This search aimed to find the strain along [0001] under uniaxial stress that brings the volume per atom of ScAl2InO6 (R3) to 10.032 Å³, within 0.010 Å³. All runs used SevenNet-0 in SevenNet. Only the settings -4.5, -3, -1.5 and 0 % were available for the runs.

We started at 0 %, which gave 10.315 Å³.

Because stretching a crystal usually gives it more volume and the last result was too high, the next setting followed directly: −3 %. Its run gave 10.125 Å³.

Following a straight line through the last two points, the target should be reached near −4.5 %. We used −4.5 %, the nearest available setting, and obtained 10.030 Å³.

With that, the target was met and the search was closed.